Which of the point defects in crystals that contain mercury has the wanted change in volume per atom

The goal is to find which of 13 point defects in crystals that contain mercury has a change in volume per atom of 2.05 %, within 0.10 %. The change in volume per atom is calculated with r2SCAN in VASP 6.6.1, one candidate at a time. Earlier calculations give the distance to the site's neighbours for every candidate. We collect them in the following table.

```
candidate	crystal structure	defect	mean distance to neighbours (Å)
Cd3HgS4	Amm2	Ag-doped, cell of 32 atoms	2.513
Cd4Hg2Se5S	P3m1	P-doped, cell of 36 atoms	2.494
Cu2HgSnS4	I-42m	Cd-doped, cell of 32 atoms	2.549
Mg4HgS5	R3m	Br-doped, cell of 30 atoms	2.897
Cd3Hg3SeS5	P3m1	6.67% Bi	2.803
HgS	P3_221	Sb-doped, cell of 24 atoms	2.659
Cd3HgSeS3	R3m	Al-doped, cell of 32 atoms	2.335
Zn3CdHgS5	R3m	16.7% Ga	2.394
Cd5HgTe3S3	P3m1	As-doped, cell of 36 atoms	2.577
ZrHg3	Cu3Au type	Sn-doped, cell of 32 atoms	3.214
Cd2HgS3	P3m1	25% In	2.595
Cu2HgSiS4	Pmn2_1	Ga-doped, cell of 32 atoms	2.464
Zn3HgTe4	P3m1	16.7% Al	2.676
```

Among point defects in crystals that contain mercury, a larger distance to the site's neighbours mostly goes with a larger change in volume per atom. This is known from earlier results. It helps us choose the next candidate.

1. For the first run, I chose Al-doped Cd3HgSeS3. Its calculated change in volume per atom is -0.69 %.
2. Since the value is too low, the search moves to a larger distance to the site's neighbours. The next candidate is Zn3HgTe4 with 16.7% Al, with 2.676 Å. It gives 2.04 %.

The result lies within the tolerance. This crystal is the answer, found after two runs.